### Finding the biaxial strain in the (100) plane that gives VPt2 (Immm) a set density

Search over biaxial strain in the (100) plane for VPt2 (Immm): the density should come to 16.882 g/cm³ within 0.040 g/cm³. Calculations: PBE, SIESTA 5.4.2. Runs are limited to -1.2, 0, +1.2 and +2.4 %.

First run at 0 %: 16.609 g/cm³. Current value: too low. It is known that stretching a crystal usually lowers its density. This points to -1.2 % as the next setting, and it gives 16.864 g/cm³. This meets the target within the tolerance, and no further runs are needed.